To identify which of 10 films that contain cadmium has an ionisation energy of 5.865 eV, within 0.040 eV, candidates are calculated singly with r2SCAN in VASP.

Values of band gap for all candidates are available from previous calculations:

\begin{tabular}{lrrr}
\hline
candidate & crystal structure & film & band gap (eV) \\
\hline
ZnCdSe2(010) & Pmc2\_1 & 14.4 Å & 1.72 \\
CdGeP2(110) & I-42d & 6.1 Å & 0.84 \\
CsCd4As3(11-20) & R-3m & 4.5 Å & 1.40 \\
Tl2CdGeTe4(100) & I-42m & 4.2 Å & 0.86 \\
ZnCd4Te5(11-20) & R3m & 4.5 Å & 2.44 \\
Cd2SeS(11-20) & R-3m & 3.9 Å & 1.33 \\
CdGeO3(11-20) & R-3c & 5.3 Å & 1.72 \\
CdHClO(11-20) & P6\_3mc & 7.3 Å & 3.58 \\
Mg2Cd3Te5(11-20) & R3m & 4.6 Å & 2.74 \\
ZnCd2S3(100) & C2 & 18.0 Å & 2.04 \\
\hline
\end{tabular}

The choice of candidates follows a trend seen in earlier results for films that contain cadmium, where a larger band gap mostly goes with a higher ionisation energy.

For ZnCd4Te5(11-20), the first candidate, the ionisation energy comes out as 5.645 eV.

Since the value falls short of the target, a crystal with a larger band gap is chosen next. This is Mg2Cd3Te5(11-20), at 2.74 eV, which gives 5.862 eV.

This crystal therefore meets the criterion, and the search stops after two runs.